This search looks for the strain along [0001] under uniaxial stress that brings the volume per atom of LiBS2 (P3m1) to 15.02 Å³. A deviation of up to 0.02 Å³ is accepted. All runs use rev-vdW-DF2 in CP2K. Only the settings -2, -1, 0, +1 and +2 % were available for the runs.

A first calculation at 0 % returns 15.08 Å³. The value obtained so far is too high. Since stretching a crystal usually gives it more volume, the search moves to -2 %. This run gives 14.86 Å³. A linear estimate from the last two points puts the target near -0.5 %. We run at -1 %, the closest setting available. The result is 14.97 Å³. No setting meets the target of 15.02 Å³. The neighbouring settings -1 % and 0 % give results on either side of it, but neither lies within the tolerance. The closer of the two is -1 %, with 14.97 Å³. A straight line between the two results reaches the target at about -0.5 %.